At which thickness of a film with (110) faces does the density of states near the Fermi level of MgRh (CsCl type) come to 0.82 states/eV per atom, within 0.01 states/eV per atom? We answer this with calculations using PBEsol in Quantum ESPRESSO 7.5. The setup permits runs at 6.5, 8.7, 10.9 and 13.1 Å. No intermediate or further settings enter the calculation.

At 6.5 Å, the first calculation yields 1.00 states/eV per atom. The value from the first run is too high. That run used an extreme setting, so the search moves to the one side left open and tries 8.7 Å. The result is 0.91 states/eV per atom.

The direction is right and the step too small. We run next at 10.9 Å, which yields 0.82 states/eV per atom. This is close enough to the target of 0.82 states/eV per atom, and the protocol ends after three runs.